# Search among crystals that contain cadmium for a specified effective hole mass

To find which of 11 crystals that contain cadmium reaches an effective hole mass of 0.369 mₑ (within 0.009 mₑ), candidates were run one by one with GLLB-SC in GPAW. Prior to the calculations, each structure was relaxed with r2SCAN.

Below are the candidates with their band gap, obtained in earlier calculations.

```
candidate         structure  band gap (eV)
Zn2Cd2SeS3             P3m1           2.26
Mg4Cd4Te5Se3             Pm           2.30
ZnCd3Te4               P3m1           1.29
CdSe            zinc blende           1.38
MgZnCd2Te4               Cm           2.00
ZnCdHgTe3              Imm2           0.64
Zn3CdHg2S6               P1           1.94
Cd4TeSe2S                Cm           1.03
CdHgS2                   Cm           1.10
Be3Cd3SeS5             P3m1           3.03
Mg3ZnCd4Te5Se3           Pm           1.89
```

Guided by earlier results for crystals that contain cadmium, where a larger band gap mostly came with a larger effective hole mass, the search picks candidates accordingly.

1. Starting with Cd4TeSe2S gives an effective hole mass of 0.274 mₑ.
2. The value is below target. A larger band gap should help, so ZnCd3Te4 (band gap 1.29 eV) was run next and gives 0.229 mₑ.
3. Contrary to the trend, ZnCd3Te4 moves the result away from the target. The search proceeds with band gap as a rough guide only. Since the result falls short, Zn3CdHg2S6 is chosen for its larger band gap of 1.94 eV. Result: 0.373 mₑ.

This is the crystal the search was looking for, so it ends here.